The Debye temperature of crystals that contain nitrogen and the selection of a candidate

The question was which of 11 crystals that contain nitrogen had a Debye temperature of 330.82 K, within 20.00 K. The Debye temperature was calculated with PET-OMat-S in UPET, one candidate at a time.

Already known for all candidates was the mean atomic mass, as shown in the following table.

```
candidate         structure  mean atomic mass (u)
YAlN2                 P-3m1                  36.0
YScInN3                C2/m                  48.5
ZrNbCN                 P3m1                  52.5
ScN               rock salt                  29.5
LiCdN          half-Heusler                  44.5
YAl10InN12              P-1                  26.7
Y3Sc4AlN8                Pm                  36.6
HfTaNbN3               P3m1                  82.4
Hf4Cr2CN              P-3m1                 105.5
AlGa2In5As2N6          Imm2                  60.9
ZrHfN2                  R3m                  74.4
```

For crystals that contain nitrogen, earlier work had found that the Debye temperature tended to be lower when the mean atomic mass was higher. This served as a guide in choosing candidates.

The first crystal calculated was Y3Sc4AlN8. Its Debye temperature came out at 687.89 K.

Since the result was too high, the search moved to ZrHfN2, a crystal with a higher mean atomic mass of 74.4 u. Its value was 406.03 K.

A linear estimate from the last two results placed the target near a mean atomic mass of 84.5 u. The closest remaining candidate was HfTaNbN3, with 82.4 u, which gave 391.69 K.

Too high a value led to Hf4Cr2CN, whose mean atomic mass of 105.5 u was higher. The calculation gave 336.51 K.

It was thus the crystal that had been looked for, with a result matching the target of 330.82 K.